The task was to determine at which pressure AlB7P8 (P-6m2) has a mean nearest-neighbour distance of 1.8619 Å to within 0.0010 Å. I answered it with PBE+D3(BJ) runs in Quantum ESPRESSO. Calculations can be carried out at 0, 1.5, 3, 4.5 and 6 GPa and at no other setting.

I began with a run at 3 GPa, which gave 1.8710 Å. The last value was too high. Because pressure usually brings the atoms closer together, I chose 6 GPa for the next run, and it gave 1.8616 Å. The result lies within the tolerance of the target, so no further runs are needed.